Goal: a Debye temperature of 712.7 K ± 20.0 K among 15 crystals of space group C2/m. Candidates are calculated one by one (MACE-MPA-0, MACE).

The table gives the known mean atomic mass for every candidate.

| candidate | mean atomic mass (u) |
|---|---|
| LuYSi2O7 | 39.28 |
| Mg6ZnCdSe8 | 59.71 |
| Sc3HfAl2Ga2 | 63.35 |
| Ti2NbN3 | 38.44 |
| NaZr2BiO6 | 51.04 |
| HgPd2Pt | 152.13 |
| Zr2HfVS8 | 55.70 |
| FeCoW4B4 | 89.34 |
| AlGa4N5 | 37.59 |
| CuAu2Sn3 | 135.60 |
| Sc2InCu3O6 | 40.95 |
| Na4PtRuSb4 | 87.52 |
| ScAlBi2O6 | 58.59 |
| ScHf3Al2Ga2 | 96.73 |
| Co4Pd | 68.43 |

Among crystals of space group C2/m, a higher mean atomic mass has mostly gone with a lower Debye temperature in earlier results, and the choice follows this.

For CuAu2Sn3, tried first, the Debye temperature comes out at 162.6 K. Too low, hence Ti2NbN3, with mean atomic mass 38.44 u, which is lower. It gives 713.7 K. The result meets 712.7 K within the tolerance, and this crystal is the one looked for.